The task is to find the thickness of a film with (11-20) faces at which the ionisation energy of B2PN (P3m1) reaches 5.75 eV, within 0.04 eV. We answer this with HSE06 calculations in VASP. Before running these calculations, we relaxed all structures with PBE. Runs can only be done at the following settings: 4.3, 5.8, 7.2 and 8.7 Å.

Starting at 4.3 Å, we obtain 5.96 eV.

The first run used the setting at one end of the range, and its result was already too high. That leaves only the settings on one side, so the next run uses 5.8 Å, which gives 5.72 eV. This value is close enough to the target, and we stop after two runs.